The aim was to find the biaxial strain in the (0001) plane that brings the mean nearest-neighbour distance of Hf2SN2 (P6_3/mmc) to 2.230 Å, within 0.003 Å. The calculations used PET-OMat-S in UPET. The calculations are limited to -4.5, -3, -1.5 and 0 %.

The first run, at 0 %, gave 2.255 Å. So far the result is too high. It is known that stretching a crystal usually moves its atoms apart. The search therefore moves to -3 %. There the value is 2.209 Å. From the last two runs, a linear estimate puts the target at about -1.6 %. The run at the nearest setting, -1.5 %, yielded 2.231 Å. This meets the tolerance. In total, the search required three runs.